**Finding the biaxial strain in the (100) plane at which Hf2TiCrN4 (Pmm2) reaches a set volume per atom**

For Hf2TiCrN4 (Pmm2), find the biaxial strain in the (100) plane at which the volume per atom comes to 10.008 Å³ within 0.020 Å³. Each run is a calculation with PBEsol in VASP 6.6.1. At settings other than -1.6, -0.8, 0, +0.8 and +1.6 %, no runs are possible.

Starting at 0 %, the result is 10.221 Å³. Here the value is too high. It is known that stretching a crystal usually gives it more volume, so −1.6 % is chosen next. The run gives 9.995 Å³. The search therefore ends here, after two runs, with a result close enough to 10.008 Å³.